**Screening films that contain chlorine for a target electron affinity**

Target: an electron affinity of 1.83 eV, within 0.10 eV. Candidates: 8 films that contain chlorine. Method: HSE06 in VASP 6.6.1, one candidate at a time. Structure relaxation was done with PBEsol prior to the calculations listed here. For each candidate, the band gap is known from earlier calculations. The table shows these values.

```
candidate,crystal structure,film,band gap (eV)
KNaCl2(001),–,"12 Å, Na at the surface",6.0
CsCl(001),–,"14 Å, Cs at the surface",5.8
Cs2WI2Cl4(110),–,"7 Å, I at the surface",0.3
Cs2Ga2Br3Cl3(110),Fmm2,11.3 Å,1.6
LaCl3(0001),P6_3/m,10.8 Å,5.7
Mg2AsCl(11-20),R3m,8.7 Å,1.6
NaAgCl2(001),–,"11 Å, Na at the surface",3.3
Cd2AsCl(11-20),P3m1,6.6 Å,1.7
```

The choice follows a trend seen in earlier results for films that contain chlorine. When the band gap is larger, the electron affinity is mostly smaller. Candidate 1 is Mg2AsCl(11-20), with a result of 4.09 eV. Above the target, so we move to a larger band gap. LaCl3(0001) has 5.7 eV and gives 2.12 eV. The result is above the target. Next is KNaCl2(001), whose band gap is larger, at 6.0 eV. It gives 1.79 eV. This is the one that was looked for. The search stops after three runs.